We look for a crystal among 16 crystals that contain hafnium with an elastic constant C44 of 16.22 GPa, to within 4.00 GPa. Each run covers one candidate, with SevenNet-0+D3(BJ) in SevenNet.

Earlier calculations give the following volume per atom for the candidates:

\begin{tabular}{lr}
\hline
candidate & volume per atom (Å³) \\
\hline
Ba3ZrHf2O9 (P-3m1) & 14.8 \\
Mg2HfGeO6 (R3) & 10.7 \\
HfSe2 (CdI2 type) & 24.1 \\
NaHf2BiO6 (P4/mmm) & 13.6 \\
Zr2HfTiSe8 (I-42m) & 22.7 \\
HfSi2SnO8 (I-4m2) & 10.9 \\
HfSi5N8 (F-43m) & 9.2 \\
SrCaHf2O6 (P4/mmm) & 13.8 \\
HfZn2O4 (spinel) & 11.8 \\
ZrHfS4 (I-4m2) & 22.3 \\
Y4Zr3HfO14 (R-3m) & 13.2 \\
HfSn3SeS7 (P3m1) & 22.4 \\
ZrHfGe2O8 (I-4m2) & 11.9 \\
Mg2HfSiO6 (R3) & 10.1 \\
ZrHfGe2O8 (I-4) & 10.5 \\
Hf3Se2S4 (P-3m1) & 22.2 \\
\hline
\end{tabular}

For crystals that contain hafnium, earlier results link a larger volume per atom mostly to a lower elastic constant C44. The next candidate is chosen accordingly.

Run 1, NaHf2BiO6: 51.41 GPa. This is too high, so next is a crystal with a larger volume per atom: Ba3ZrHf2O9, with 14.8 Å³. It gives 104.71 GPa. Ba3ZrHf2O9 goes against the expected trend and lands further from the target, so more than volume per atom matters here. The search continues. Since the value is too high, we pick HfSe2, whose volume per atom is larger at 24.1 Å³. The result is 11.44 GPa. A straight line through the last two results puts the target at a volume per atom of about 23.6 Å³. Of the remaining candidates, Zr2HfTiSe8 comes nearest (22.7 Å³) and gives 2.77 GPa. The result for Zr2HfTiSe8 moved away from the target, against the rule of thumb, so volume per atom is not all that counts. The search continues. Since the value is too low, we pick ZrHfS4, whose volume per atom is smaller at 22.3 Å³. The result is 18.73 GPa. This crystal is therefore the one looked for. Search complete after five runs.